We calculate the work function of 9 films that contain thallium with PBEsol in VASP, one candidate at a time, until one comes within 0.08 eV of 5.18 eV. Each candidate's mean nearest-neighbour distance is known from previous calculations and is listed below.

```
candidate	crystal structure	film	mean nearest-neighbour distance (Å)
TlCu2S2(101)	I4/mmm	10.7 Å	2.436
LaTl3(111)	Cu3Au type	11.1 Å	3.320
TlCu2Se2(101)	I4/mmm	7.3 Å	2.515
MgTl2(0001)	–	7 Å, Tl at the surface	2.960
TlNi2SeS(101)	–	7 Å, Se at the surface	2.341
Y3Mg3AlTl2(10-10)	–	13 Å, Al at the surface	2.940
TlAuP2(11-20)	R3m	8.1 Å	2.398
Y3Mg3InTl2(10-10)	–	13 Å, In at the surface	2.980
NaTl(001)	–	8 Å, Na at the surface	3.238
```

Among films that contain thallium, a larger mean nearest-neighbour distance has mostly gone with a smaller work function in earlier results, and the search uses this to choose candidates. The first candidate is Y3Mg3AlTl2(10-10), and its work function comes out at 3.33 eV. Since we fell short, the next choice is TlAuP2(11-20), with a smaller mean nearest-neighbour distance of 2.398 Å. Its result is 5.19 eV. This is the crystal we were looking for, and the search ends here.